Which of 16 crystals of space group P3m1 that contain sulfur has a minimum direct gap of 2.7 eV, within 0.1 eV? I calculated the minimum direct gap with r2SCAN+D3(BJ) in GPAW, one candidate at a time. All calculations start from structures that I relaxed earlier with PBE+D3(BJ). I already had the mean atomic mass for each candidate, as given below.

<table>
<tr><th>candidate</th><th>mean atomic mass (u)</th></tr>
<tr><td>GeSeS</td><td>61.22</td></tr>
<tr><td>GaIn3Se3S</td><td>85.39</td></tr>
<tr><td>GaIn5Se5S</td><td>89.23</td></tr>
<tr><td>Al4Te2SeS</td><td>59.27</td></tr>
<tr><td>Al4SeS3</td><td>35.38</td></tr>
<tr><td>In4SeS3</td><td>79.30</td></tr>
<tr><td>In2SeS</td><td>85.17</td></tr>
<tr><td>Al2SeS</td><td>41.25</td></tr>
<tr><td>SiSeS</td><td>46.37</td></tr>
<tr><td>Ga4In4Se5S3</td><td>76.83</td></tr>
<tr><td>Ga3InSe3S</td><td>74.12</td></tr>
<tr><td>Ga2Tl2Se3S</td><td>102.15</td></tr>
<tr><td>Ga2In2SeS3</td><td>68.03</td></tr>
<tr><td>Ga2SeS</td><td>62.62</td></tr>
<tr><td>In8Se7S</td><td>93.96</td></tr>
<tr><td>Ga6In2Se5S3</td><td>71.19</td></tr>
</table>

For crystals of space group P3m1 that contain sulfur, earlier results indicate that a higher mean atomic mass mostly goes with a smaller value of minimum direct gap, and I chose the candidates with this in mind.

For the first candidate, Ga3InSe3S, the minimum direct gap is 1.1 eV.

That is too low, so I turned next to a crystal with a lower mean atomic mass: Al2SeS, whose mean atomic mass is 41.25 u. It gives 2.8 eV.

So this is the crystal that the search was meant to find, reached after two runs.